The aim is to find which of 13 crystals that contain gallium has a Debye temperature of 342 K, to within 8 K. The Debye temperature is calculated for one candidate at a time with PET-MAD-S 1.6 in UPET 0.3.1. Earlier calculations give the following values of mean nearest-neighbour distance for the candidates.

| candidate | structure | mean nearest-neighbour distance (Å) |
|---|---|---|
| GaIn2Sb2P | Cm | 2.5361 |
| Al5Ga3Sb4As4 | Pm | 2.5256 |
| ZnGa8Pt | C222 | 2.5443 |
| Al2GaSbAs2 | I-4m2 | 2.5093 |
| GaIn2Se3 | Immm | 2.8641 |
| NaLiGa2Te4 | I-4 | 2.7037 |
| AlGaInP3 | Cm | 2.3903 |
| GaBP2 | P3m1 | 2.0792 |
| GaTlAsP | Pmm2 | 2.4785 |
| Ga6Bi5Sb | Cm | 2.7245 |
| GaTlAsP | R3m | 2.4990 |
| Ga4SbAsP2 | Pmm2 | 2.4280 |
| AlGa4Sb5 | R3m | 2.6594 |

Among crystals that contain gallium, a larger mean nearest-neighbour distance has mostly gone with a lower Debye temperature in earlier results. This trend is used to choose which candidate to try.

Ga6Bi5Sb is taken first, and its Debye temperature is 198 K.

This is too low, so a crystal with a smaller mean nearest-neighbour distance comes next: GaTlAsP (Pmm2), whose mean nearest-neighbour distance is 2.4785 Å. It gives 252 K.

The result lies below the target. The next choice, AlGaInP3, has a smaller mean nearest-neighbour distance of 2.3903 Å and gives 389 K.

A straight line through the two most recent results gives an estimated mean nearest-neighbour distance of 2.4206 Å for the target. Ga4SbAsP2, whose mean nearest-neighbour distance of 2.4280 Å is the nearest available, gives 338 K.

The result is within tolerance of the target, which identifies this as the crystal sought.